The strain normal to the plane of ScS (rock salt) as a function of biaxial strain in the (110) plane

The aim of this series is to determine at which biaxial strain in the (110) plane the strain normal to the plane of ScS (rock salt) reaches 0.871 %, within 0.100 %. Calculations with PBEsol in GPAW are used to answer this. It should be noted that results can be obtained only at -1.5, -0.75, +0.75 and +1.5 %.

The initial run was made at -0.75 % and produced 0.632 %.

Because a crystal that is stretched in a plane usually gets thinner across it, a value that is too low indicates which side of the range to pursue. The run at -1.5 % was chosen on that basis and yields 1.253 %. No setting meets the tolerance. The neighbouring settings -1.5 % and -0.75 % give results on either side of the target of 0.871 %, but neither lies close enough to it. The closer of the two is -0.75 %, at 0.632 %. Linear interpolation between the two results places the target at approximately -1.04 %.